We determine the thickness of a hydrogen-capped film with (110) faces at which SiC (zinc blende) has a band gap of 1.599 eV. The tolerance is 0.050 eV. Calculations use PBEsol as implemented in Quantum ESPRESSO 7.5. The geometries come from an earlier relaxation with PBE. Calculations are available only at 6.2, 10.8, 15.5 and 20.1 Å.

Our first run uses 10.8 Å and returns 1.698 eV. The first value is too high. To learn which way to move, we run at 6.2 Å. This gives 2.354 eV. The previous step increased the distance to the target. We therefore try 15.5 Å on the other side. The result is 1.574 eV. The target, 1.599 eV, is thus met within the tolerance. In total the search took three runs.

The full sequence of runs is summarized below.

| thickness (Å) | band gap (eV) |
|---|---|
| 10.8 | 1.698 |
| 6.2 | 2.354 |
| 15.5 | 1.574 |